The mean nearest-neighbour distance of Ge2Sn2Se3S (Pm) was to be brought to 2.5851 Å, within 0.0005 Å, by choosing the biaxial strain in the (001) plane. Each run used r2SCAN+rVV10 in the unnamed plane-wave code. Runs were possible only at -1.5, 0, +1.5 and +3 %.

The search started at 0 %, which gave 2.5812 Å. The value so far was too low. Since stretching a crystal usually moves its atoms apart, the next run used +3 %, which gave 2.5865 Å.

The runs at 0 % and +3 % fell on either side of the target. A run at +1.5 %, between the two, gave 2.5850 Å. The result fell inside the tolerance, so no further runs were made. The search took three runs. An interpolation between the runs placed an exact value of 2.5851 Å at about +1.60 %.